## Searching among crystals of space group Cmmm that contain oxygen for a crystal with a chosen Debye temperature

Target for this search: a Debye temperature of 554.37 K, within 20.00 K, among 13 crystals of space group Cmmm that contain oxygen. Candidates are calculated in turn with MACE-MPA-0+D3(BJ) in MACE. Listed here is volume per atom for the candidates, as found in earlier calculations.

```
candidate	volume per atom (Å³)
SiGe2SnO8	9.78
ScTaN2O	16.08
HfTeO4	13.47
SrCaHf2O6	13.35
Ba3ZrSn2O9	14.65
SiGe2PbO8	10.20
LiTa2AgO6	11.96
SiGeO4	8.72
HfSiGe2O8	9.77
VGaO4	10.12
HfGeO4	11.02
TaSbO4	13.84
TiSiO4	9.10
```

For crystals of space group Cmmm that contain oxygen, earlier results indicate that Debye temperature mostly falls where volume per atom is larger. The search uses this to pick candidates.

The search begins with SiGe2SnO8, which gives 732.72 K. Too high. Next is LiTa2AgO6, whose volume per atom of 11.96 Å³ is larger, with a result of 493.55 K. Joining the last two results by a straight line gives a volume per atom of about 11.41 Å³. HfGeO4, with 11.02 Å³, is nearest among those left and yields 543.83 K. With this result the crystal that was looked for has been found.